We want the biaxial strain in the (111) plane at which Cu3AsS4 (P-43m) has a density of 4.35 g/cm³, to within 0.01 g/cm³, and we find it with BEEF-vdW calculations in VASP 6.6.1. The choice is limited to the settings that can actually be calculated, namely -2, -1, 0, +1 and +2 %.

To begin with, a run at 0 % gives 4.25 g/cm³. Physics gives a clear hint here, since stretching a crystal usually lowers its density. As the value so far is too low, the next step is -1 %, which yields 4.30 g/cm³. A straight line through the last two runs reaches the target at about -2.0 %. The nearest available setting is -2 %, which gives 4.35 g/cm³. That is within the tolerance, so the search ends here after three runs.

All of the runs mentioned so far are collected below, in the order they were done.

```
strain (%)  density (g/cm³)
0                      4.25
-1                     4.30
-2                     4.35
```